### Finding the shear strain between [010] and [001] at which NaLaZr2O6 (Imm2) reaches a target band gap

To answer at which shear strain between [010] and [001] the band gap of NaLaZr2O6 (Imm2) reaches 3.629 eV within 0.007 eV, runs with PBE in VASP 6.6.1 are carried out. Only the settings 0, +1.8, +3.6 and +5.4 % were available for the runs.

Starting at 0 %, the calculation gives 3.769 eV. A value that is too high at an end of the range leaves just one direction to go. So the search moves to +1.8 %. This run gives 3.745 eV. Since the last step did not go far enough, +5.4 % comes next, giving 3.625 eV. The tolerance is satisfied at this point, which concludes the search. By interpolation between the runs, the exact value of 3.629 eV corresponds to about +5.28 %.